Locating a target Debye temperature among crystals of space group C2

A Debye temperature of 392 K, to within 10 K, is the aim of a search among 16 crystals of space group C2. Candidates are calculated one at a time with SevenNet-l3i5 in SevenNet. For each candidate, the volume per atom from earlier calculations is shown in the table.

| candidate | volume per atom (Å³) |
|---|---|
| Ga2In3As5 | 27.2 |
| Y2TaNbO8 | 12.7 |
| TaNb5Al4Mo6 | 16.5 |
| RbK3Ta4O12 | 16.6 |
| Ta3Si5Ge | 15.0 |
| Al3SbAs2O12 | 15.0 |
| Sc4Se2SO3 | 17.0 |
| MgGa2Se2S2 | 24.6 |
| Mg2Se3C2O3 | 20.4 |
| In2CdTe2Se2 | 34.1 |
| Ga3In2P5 | 22.9 |
| HfSn3Se2S6 | 25.1 |
| TaNbCN | 11.4 |
| LaLuNb2O8 | 13.2 |
| ZrTiSi3Ge | 15.8 |
| CdAu3P6 | 20.2 |

It is known from earlier results for crystals of space group C2 that the Debye temperature is mostly lower when the volume per atom is larger. The search is directed accordingly.

The search starts with RbK3Ta4O12, giving 290 K. The value lies below the target. The next candidate, TaNbCN, has a smaller volume per atom (11.4 Å³) and yields 528 K. As the value is too high, TaNb5Al4Mo6 is calculated next, its volume per atom being larger at 16.5 Å³. The result is 388 K. This crystal matches the target of 392 K, and the search is stopped.